This page records a search for the share of Cd replaced by Hg that gives ZnCdSe2 (R3m) a density of 5.495 g/cm³, within 0.060 g/cm³. All runs were made with MACE-MPA-0 in MACE 0.3.16. Runs can be performed at the following settings only: 0, 25, 50, 75 and 100 %.

The search is started at 0 %, where 5.191 g/cm³ results. Too low a value was returned by the first run, made at an extreme setting. This left settings on a single side, of which 50 % was taken next. It gave 5.839 g/cm³.

The linear estimate from the last two runs is about 23 %. At 25 %, the closest setting available, 5.516 g/cm³ is obtained. The target of 5.495 g/cm³ is reached within the tolerance. No further settings were tried.

The table below lists every run described above, in the order in which it was performed.

```
share replaced (%),density (g/cm³)
0,5.191
50,5.839
25,5.516
```